Which of 11 crystals that contain germanium reaches a mean nearest-neighbour distance of 1.9298 Å, within 0.0200 Å? Candidates are calculated one after another with PBEsol in the unnamed code.

Candidates and their mean atomic mass, known beforehand:

```
candidate,mean atomic mass (u)
HfGe (Cmcm),126
Zr2Ti2SiGe (Amm2),63
W2SiGe3 (Amm2),102
SiGe4 (Imm2),64
ZrHfTiGeO8 (P2),43
W4MoSi7Ge3 (Cm),83
TiTaGe2 (Pmmm),94
Co3Pd2Si3Ge2 (Cmmm),62
MgBeGe2As4 (I-4),60
GeS2 (P6_222),46
LaAlGe (I4_1md),80
```

Earlier results for crystals that contain germanium show that those with a higher mean atomic mass mostly have a larger mean nearest-neighbour distance. This guides the choice of the next candidate.

The first candidate is Co3Pd2Si3Ge2, with a mean nearest-neighbour distance of 2.3665 Å.

GeS2 follows, chosen for its lower mean atomic mass of 46 u. Result: 2.2412 Å.

The result is above target. Next is ZrHfTiGeO8, with a lower mean atomic mass of 43 u, giving 1.9276 Å.

The target is met within the tolerance, and this crystal ends the search.